The task is to find, among 9 crystals that contain nitrogen, one with a band gap of 1.36 eV within 0.20 eV. Each candidate is calculated in turn with PBE0@PBE in GPAW. All structures come from an earlier relaxation with rVV10, a different method.

Each candidate's mean atomic mass is listed here:

<table>
<tr><th>candidate</th><th>mean atomic mass (u)</th></tr>
<tr><td>AlB3N4 (C2/m)</td><td>14.43</td></tr>
<tr><td>BN (P-6m2)</td><td>12.41</td></tr>
<tr><td>AlBN2 (Amm2)</td><td>16.45</td></tr>
<tr><td>Al5BN6 (P-62m)</td><td>19.15</td></tr>
<tr><td>BN (R3m)</td><td>12.41</td></tr>
<tr><td>Ge2BrN (Pmn2_1)</td><td>59.79</td></tr>
<tr><td>BN (P6_3/mmc)</td><td>12.41</td></tr>
<tr><td>BN (rock salt)</td><td>12.41</td></tr>
<tr><td>AlB3As2N2 (Pmm2)</td><td>29.66</td></tr>
</table>

Guide for the choice: in earlier results for crystals that contain nitrogen, the band gap is mostly smaller where the mean atomic mass is higher.

The search begins with AlB3N4, which gives 4.79 eV. Since the value is too high, the search moves to a higher mean atomic mass. The choice is AlB3As2N2 (29.66 u), which gives 1.44 eV. The search therefore ends here, after two runs, with the crystal that reaches 1.36 eV.